### Exercise: choosing from crystals of space group R-3c by maximum zone-centre phonon frequency without LO shift

Out of 11 crystals of space group R-3c, the aim was to find one with a maximum zone-centre phonon frequency without LO shift of 446.47 cm⁻¹, allowing 30.00 cm⁻¹. Candidates were calculated one after another with MACE-MPA-0 in MACE.

Before any runs were made, the mean atomic mass of every candidate was available, and the table listed it.

\begin{tabular}{lr}
\hline
candidate & mean atomic mass (u) \\
\hline
InBO3 & 34.7 \\
LuScO3 & 53.6 \\
LiTaO3 & 47.2 \\
Cs6I4O & 120.1 \\
YScO3 & 36.4 \\
Zr3C & 71.4 \\
LaAuO3 & 76.8 \\
ScBO3 & 20.8 \\
GaBO3 & 25.7 \\
ScAlO3 & 24.0 \\
AlBO3 & 17.2 \\
\hline
\end{tabular}

Among crystals of space group R-3c, earlier results showed that the maximum zone-centre phonon frequency without LO shift was mostly lower where the mean atomic mass was higher. The search followed this trend.

1. The search started with ScAlO3. Its maximum zone-centre phonon frequency without LO shift was 731.48 cm⁻¹.
2. Since the last result was too high, a candidate with a higher mean atomic mass was taken. For LiTaO3 (47.2 u), 898.55 cm⁻¹ was obtained.
3. For LiTaO3, the result went the wrong way despite the rule of thumb. Clearly mean atomic mass was not all that mattered, and the search continued. Being too high, the result led to the choice of LaAuO3, a crystal with a higher mean atomic mass of 76.8 u, which yielded 458.81 cm⁻¹.

The value was close enough to 446.47 cm⁻¹, and the search stopped with this crystal.